# Finding a target effective hole mass among crystals of space group I-4m2

Among 11 crystals of space group I-4m2, one with an effective hole mass of 0.708 mₑ, within 0.100 mₑ, is sought. Calculations use PBE in VASP 6.6.1, for one candidate at a time.

Earlier calculations give the band gap of each candidate. The table lists these values.

| candidate | band gap (eV) |
|---|---|
| Al3Ga2As5 | 0.992 |
| LuTaO4 | 2.631 |
| Al5Sb3As2 | 1.056 |
| Ga5As4P | 0.405 |
| Si9Sn | 0.299 |
| Mg2Zn3O5 | 1.528 |
| Ga2In3P5 | 0.720 |
| YSc2AlN4 | 0.450 |
| Na2LaLuO4 | 3.487 |
| LuNbSiGeO8 | 2.855 |
| Na5SrCaP3 | 0.653 |

Earlier work on crystals of space group I-4m2 shows a trend. A larger band gap mostly comes with a larger effective hole mass. The next candidate is chosen with this in mind. We start with Si9Sn. The calculated effective hole mass is 0.207 mₑ. The value falls short of the target. A larger band gap is called for. Na5SrCaP3 has 0.653 eV and gives 0.848 mₑ. From the last two results, a linear estimate gives a band gap of about 0.576 eV. Among the remaining crystals, YSc2AlN4 is nearest, at 0.450 eV. The calculation gives 0.346 mₑ. The target was 0.708 mₑ. By the data and the search rule, the wanted band gap lies between 0.450 eV and 0.653 eV. None of the remaining candidates lies in this range. The closest was Na5SrCaP3, at 0.848 mₑ. So the search found no crystal.